# Looking through crystals of space group F-43m for the right band gap

Here the task was to find, among 11 crystals of space group F-43m, a crystal with a band gap of 2.13 eV (tolerance 0.20 eV). We worked through them one by one with HSE06@PBE calculations in GPAW. The structures we used had already been relaxed with PBEsol, a different method from the one used here.

For every candidate the mean atomic mass was on hand from the start, listed in the table below.

```
candidate	mean atomic mass (u)
BaCaHfSnO6	57.06
BaSrMgTeO6	47.28
Al2AsP	39.96
CaLiNbSnO6	35.46
CaLiHfNbO6	41.44
SrZrHfPbO6	66.05
RbKPtI6	120.12
LiLu4AlS8	70.73
SrSeO4	38.43
GaAlSb2	85.06
CaSO4	22.69
```

We relied on a trend from earlier results for crystals of space group F-43m: a higher mean atomic mass mostly came with a smaller band gap.

We started with CaLiNbSnO6, which gave 5.56 eV. Since the result was above the target, we moved to a higher mean atomic mass and took GaAlSb2 (85.06 u), which gave 0.95 eV. Going by a straight line through the two latest results, we wanted a mean atomic mass near 72.36 u. That pointed to LiLu4AlS8, with 70.73 u, which gave 2.21 eV. So this crystal was the one, and the search ended.